This section finds the biaxial strain in the (001) plane giving Zn2SnO4 (Pbam) a band gap of 2.251 eV, within 0.007 eV, using LAK calculations in VASP 6.6.1. Input structures: relaxed with r2SCAN. The data set contains runs at -0.5, 0, +0.5 and +1 % and at no other settings.

Starting value: 2.196 eV at +0.5 %.
Too low. To find the direction, the next run is made at −0.5 %, giving 2.272 eV.
From the last two points, a straight line predicts the target at about −0.22 %. Running at 0 %, the nearest available value, gives 2.238 eV.
No setting reaches the target. −0.5 % and 0 % are neighbouring settings whose results bracket 2.251 eV, but neither lies within the tolerance. The closest is 0 %, with 2.238 eV. Linear interpolation between the two results reaches 2.251 eV at about −0.19 %.